## Tuning the density of HfWO4 (Pc) by biaxial strain in the (001) plane

Find the biaxial strain in the (001) plane at which HfWO4 (Pc) has a density of 11.09 g/cm³, within 0.01 g/cm³. The runs use LDA in SIESTA. Runs are possible only at -0.5, 0, +0.5 and +1 %.

Run 1, at 0 %, gives 11.19 g/cm³. Because stretching a crystal usually lowers its density, a result that is too high calls for +0.5 % next. It gives 11.14 g/cm³. The last two runs, joined by a straight line, meet the target at about +1.00 %. At +1 %, the nearest setting, the result is 11.09 g/cm³. This lies within the tolerance, so the search ends after three runs.